Locating a wanted mean nearest-neighbour distance among crystals of space group R3m that contain carbon

The task is to find which of 12 crystals of space group R3m that contain carbon has a mean nearest-neighbour distance of 2.327 Å, to within 0.020 Å. Calculations with SevenNet-0 in SevenNet give the mean nearest-neighbour distance of one candidate at a time.

The following table gives the known mean atomic mass of all candidates.

```
candidate	mean atomic mass (u)
Hf6GeSnC6	95.31
GeSnPb6C6	107.61
ZrCrCN	42.31
Si3Sn2Pb2C3	77.21
KCNO	20.28
K5AuSeC	60.43
HfTaC	123.82
TiTaC	80.28
GeSnCO	54.84
ZrTaC	94.73
TaSi7C8	29.60
SiGe2C	46.34
```

Earlier results indicate that, within crystals of space group R3m that contain carbon, the mean nearest-neighbour distance is mostly larger where the mean atomic mass is higher. This trend guides the selection. First in line is SiGe2C, with a calculated mean nearest-neighbour distance of 2.116 Å. Too low, so we pick a crystal with a higher mean atomic mass. The choice is Si3Sn2Pb2C3, at 77.21 u, which gives 2.305 Å. The linear estimate from the two latest results points to a mean atomic mass near 80.80 u. The closest remaining candidate is TiTaC, at 80.28 u, which yields 2.137 Å. For TiTaC, the value moves the wrong way despite its mean atomic mass, which shows the limits of the rule of thumb. The search continues. Since the value is too low, the search moves to GeSnPb6C6, whose mean atomic mass is higher at 107.61 u. Its result is 2.330 Å. This crystal fits the target of 2.327 Å, and the search concludes after four runs in total.